Problem: determine the pressure that gives Al2Ru (Fddd) a lattice parameter a of 4.683 Å ± 0.003 Å. Method: PBEsol, as run in Quantum ESPRESSO 7.5. Calculations are available only at the following settings: 0, 2, 4 and 8 GPa.

The search starts at 0 GPa. The result there is 4.699 Å. Result so far: too high. Physical basis for the next step: pressure usually shortens the lattice parameters. Next setting: 2 GPa, giving 4.682 Å. This agrees with the target of 4.683 Å to within the tolerance, which ends the search after two runs.